Goal: find the biaxial strain in the (0001) plane at which the density of AlGaCu2O4 (P-3m1) reaches 5.598 g/cm³, within 0.020 g/cm³. Calculations with PBE in CP2K 2026.2. The available settings are -3, -2, -1 and 0 %, and no others can be run.

At 0 % the result is 5.473 g/cm³. As stretching a crystal usually lowers its density, a value that is too low calls for a step toward -2 %. That run gives 5.657 g/cm³.

Straight-line estimate: -1.4 %. Next run at -1 %, the nearest available, returns 5.563 g/cm³. Between -2 % and -1 % there is no further setting, and neither hits 5.598 g/cm³ within tolerance. Best result: -1 %, at 5.563 g/cm³. Interpolating linearly between the two gives about -1.4 % for the target.